Locating the pressure at which TiAl (P4/mmm) attains a required Fermi velocity

Using VASP with PBEsol, we determined which pressure brings the Fermi velocity of TiAl (P4/mmm) to 3.805 ×10⁵ m/s, allowing a deviation of 0.007 ×10⁵ m/s. Runs are available at 0, 3, 6 and 9 GPa and at no other settings.

We began at 0 GPa, which yields 3.671 ×10⁵ m/s. An undershoot at the very first run, which used the outermost setting, leaves a single direction open. Moving one step in that direction, to 3 GPa, gives 3.718 ×10⁵ m/s. From the last two runs, a linear estimate puts the target at approximately 8.6 GPa. At 9 GPa, the closest available setting, the value is 3.806 ×10⁵ m/s. This lies within the tolerance, and the search ends here.